# Finding the biaxial strain in the (100) plane that gives LiAlW2O8 (P2) a target mean nearest-neighbour distance

Which biaxial strain in the (100) plane brings the mean nearest-neighbour distance of LiAlW2O8 (P2) to 1.8655 Å, within 0.0004 Å? The answer is sought with PBE in VASP 6.6.1. Calculations are available only at the following settings: -2.25, -1.5, -0.75 and 0 %.

We start at 0 % and obtain 1.8740 Å. The value so far is too high. Since stretching a crystal usually moves its atoms apart, the next run moves to −1.5 %, which gives 1.8683 Å.

The linear estimate from the last two runs is about −2.24 %. We take −2.25 %, the nearest setting available, and obtain 1.8655 Å. That falls within the tolerance, which ends the search. It took three runs in total.

The runs described above are gathered here, with the earliest first.

| strain (%) | mean nearest-neighbour distance (Å) |
|---|---|
| 0 | 1.8740 |
| −1.5 | 1.8683 |
| −2.25 | 1.8655 |